At which biaxial strain in the (0001) plane does HfSiC2 (P3m1) reach a volume per atom of 13.39 Å³, within 0.06 Å³? This is determined by calculations with PET-MAD-S 1.6 in UPET 0.3.1. Runs exist for -3, -1.5, 0, +1.5 and +3 % only. Other settings are not covered.

A first calculation at 0 % gives 13.08 Å³.

+1.5 % is chosen next. The value so far is too low, and stretching a crystal usually gives it more volume. The run with +1.5 % gives 13.40 Å³.

The result matches 13.39 Å³ within the tolerance. The search ends after two runs.